SiO2 (C222_1): adjusting biaxial strain in the (001) plane to reach a chosen minimum direct gap

We want to find the biaxial strain in the (001) plane at which the minimum direct gap of SiO2 (C222_1) reaches 5.492 eV, within 0.004 eV. To answer this, we run calculations with TM in VASP. The calculations use crystal structures that we relax beforehand with HSE06. Our runs are limited to the settings -1, -0.5, 0, +0.5 and +1 %.

At 0 %, our first run yields 5.537 eV. The value lies above the target. Since a single run does not tell us the direction, we try -0.5 % next and obtain 5.558 eV. A straight line through the last two runs reaches the target at about +1.07 %. The nearest available setting is +1 %, which gives 5.494 eV. The search stops here, with three runs in total, because this value matches 5.492 eV closely enough.